The task is to find the pressure that brings the product of resistivity and mean free path of AlNi (CsCl type) to 7.22 ×10⁻¹⁶ Ω m², within 0.01 ×10⁻¹⁶ Ω m², using r2SCAN in the unnamed code. Our options for the calculation are 0, 1.5, 3 and 6 GPa. Any answer has to be one of these.

First we try 6 GPa, which gives 7.17 ×10⁻¹⁶ Ω m². Because the first run used an extreme setting and undershot, every remaining candidate lies on the same side. Next up is 1.5 GPa, and it comes out at 7.25 ×10⁻¹⁶ Ω m².

Drawing a straight line through these two points, the target falls at roughly 3.2 GPa. We go to 3 GPa, the closest setting we can use, and get 7.22 ×10⁻¹⁶ Ω m². This one meets the target, since 3 GPa gives 7.22 ×10⁻¹⁶ Ω m², and we needed three runs to get there.

Below is every run from the steps above, kept in the order they happened.

| pressure (GPa) | resistivity × mean free path (×10⁻¹⁶ Ω m²) |
|---|---|
| 6 | 7.17 |
| 1.5 | 7.25 |
| 3 | 7.22 |